The question here is at which pressure the lattice thermal conductivity at 300 K of KLaS2 (R-3m) comes to 4.84 W/(m K), to within 0.20 W/(m K). Calculations with PBEsol in VASP are used to find it. Only the following settings can be computed: 0, 1.5, 3 and 4.5 GPa.

At 3 GPa, the first calculation yields 5.78 W/(m K). The result exceeds the target, and we do not yet know which way to go. So we try 1.5 GPa, where the value is 4.73 W/(m K). The result is within the tolerance of the target value, so no further runs are needed. In total the search took two runs.